Using PBE in the unnamed code, we calculated the effective electron mass of one candidate at a time, looking among 11 crystals of space group P3m1 for a value of 0.480 mₑ within 0.020 mₑ. Earlier calculations had given the minimum direct gap for every candidate. These values are collected in the following table.

```
candidate,minimum direct gap (eV)
Mg3ZnHg2S6,1.000
Si5SnC6,2.546
YAlInN3,1.865
MgZn2Se3,1.411
MgZn4CdO6,0.431
Y2GaN3,0.934
CsAu3AsCl,0.806
MgBe3O4,4.685
LaY2AlO6,3.089
CsAu3SbCl,0.891
Mg6TeSe4S,1.532
```

Among crystals of space group P3m1, earlier results showed that the effective electron mass was mostly larger where the minimum direct gap was larger. The search followed this trend.

The search started with MgZn2Se3. Its effective electron mass was 0.116 mₑ.

Since the value was below the target, the search moved to a larger minimum direct gap with LaY2AlO6, at 3.089 eV, which gave 0.583 mₑ.

A straight line through the last two results put the target at a minimum direct gap of about 2.719 eV. Of the remaining candidates, Si5SnC6 came nearest, at 2.546 eV, and gave 0.469 mₑ.

With the value inside the tolerance around the target of 0.480 mₑ, this crystal was the answer, found after three runs.